# KBr (rock salt): biaxial strain in the (111) plane required for a specified mean nearest-neighbour distance

The task is to find the biaxial strain in the (111) plane at which the mean nearest-neighbour distance of KBr (rock salt) reaches 3.2659 Å, within 0.0010 Å. Each run is an SCAN calculation in GPAW 26.7.0. Runs are available only at the following settings: -2.4, -1.6, -0.8 and 0 %.

A first calculation at 0 % gives 3.2820 Å.

The current value is too high. Since stretching a crystal usually moves its atoms apart, the next run uses −0.8 %, which gives 3.2743 Å.

The last two runs define a straight line that meets the target at about −1.67 %. The nearest possible setting, −1.6 %, yields 3.2665 Å.

With this result inside the tolerance, the workflow finishes after three runs.

The following table records every run in the sequence in which it was carried out.

<table>
<tr><th>strain (%)</th><th>mean nearest-neighbour distance (Å)</th></tr>
<tr><td>0</td><td>3.2820</td></tr>
<tr><td>−0.8</td><td>3.2743</td></tr>
<tr><td>−1.6</td><td>3.2665</td></tr>
</table>